## Finding the biaxial strain in the (001) plane at which CsBr2F (P4/mmm) reaches a given volume per atom

At which biaxial strain in the (001) plane does the volume per atom of CsBr2F (P4/mmm) come to 33.066 Å³, to within 0.090 Å³? We answer this question with PBEsol calculations in Quantum ESPRESSO. Only the settings 0, +1, +2 and +3 % may be used for runs. Intermediate values are not accessible.

At 0 %, the initial run gives 32.425 Å³.
We know from physics that stretching a crystal usually gives it more volume. With the present value too low, the appropriate next setting is +2 %, and the calculation there gives 33.643 Å³.
From a linear estimate based on the last two runs, the target should be reached at about +1.1 %. The run at +1 %, the nearest possible setting, gives 33.029 Å³.
This value is close enough to 33.066 Å³, and the search is complete after three runs.